Dependence of the transverse strain of Ga2InN3 (P3m1) on strain along [1-100] under uniaxial stress

The question is at which strain along [1-100] under uniaxial stress the transverse strain of Ga2InN3 (P3m1) reaches −0.3 %, within 0.1 %. Calculations with MACE-MPA-0 in MACE answer it. Calculations are available only at -2.4, -1.2, +1.2 and +2.4 %, so the answer must be chosen from these settings.

The first run, at −1.2 %, gives 0.3 %.

Because a crystal that is stretched in one direction usually shrinks across it, a value that is too high calls for a move to +2.4 %. That setting gives −0.6 %.

From a linear estimate based on the last two runs, the target should lie near +1.2 %. The run at +1.2 %, the nearest available setting, gives −0.3 %.

This agrees with the target of −0.3 % within the tolerance, so the search ends after three runs.